Using MACE-MPA-0+D3(BJ) in MACE, we calculate the minimum optical phonon frequency of 14 crystals of space group Cm one by one until we find a value within 3.00 cm⁻¹ of 90.37 cm⁻¹. The mean atomic mass is already known for every candidate and is listed below.

| candidate | mean atomic mass (u) |
|---|---|
| W2MoSeS5 | 78.1 |
| GdGa3O6 | 46.2 |
| Al4Sb2AsP | 57.2 |
| Y2SiGeO7 | 35.5 |
| Ga5In3TeSe7 | 85.8 |
| Ga5AsP4 | 54.7 |
| Cd4Te2SeS | 102.0 |
| Al2InSbAs2 | 73.4 |
| La2SiGeO7 | 44.6 |
| Ga2InSb2As | 95.5 |
| AlGa2InS6 | 47.4 |
| Mo4Te2SeS5 | 73.2 |
| Bi2Sb2Te3S3 | 114.0 |
| Sc2SiGeO7 | 27.5 |

Among crystals of space group Cm, a higher mean atomic mass has mostly gone with a lower minimum optical phonon frequency in earlier results, and this guides which candidate to try next. The calculation for Al4Sb2AsP, our first candidate, returns 64.88 cm⁻¹. To bring the value up toward the target, we try a lower mean atomic mass. Sc2SiGeO7, at 27.5 u, gives 92.01 cm⁻¹. This is close enough to the target, and the search among the candidates ends here after two runs.